Question: which of the 12 crystals of space group C222 that contain oxygen reaches a Young's modulus of 20 GPa, within 5 GPa? It is answered by calculating one candidate at a time with PET-OMat-S in UPET.

For each candidate, earlier calculations provide the mean nearest-neighbour distance:

```
candidate,mean nearest-neighbour distance (Å)
ZrHf3O8,2.0676
ZrTi2NbO8,2.0000
TaNbV2O8,2.0044
HfV2O6,1.8268
Ti2NbVO8,1.9690
HfNb2O6,1.9339
Zr3HfO8,2.0764
HfTi2NbO8,1.9985
Hf3WO8,2.0621
HfTa2VO8,2.0123
HfVMo2O8,1.9931
ZrTiMo2O8,2.0014
```

Among crystals of space group C222 that contain oxygen, a larger mean nearest-neighbour distance has mostly gone with a higher Young's modulus in earlier results, so the search uses this as a guide.

Starting with Zr3HfO8, the result is 125 GPa.

Since the value is too high, the search moves to a smaller mean nearest-neighbour distance. The choice is HfNb2O6 (1.9339 Å), which gives 28 GPa.

Too high. Next is HfV2O6, chosen for its smaller mean nearest-neighbour distance of 1.8268 Å, and it gives 23 GPa.

Since this result meets the target within the tolerance, this crystal is the answer.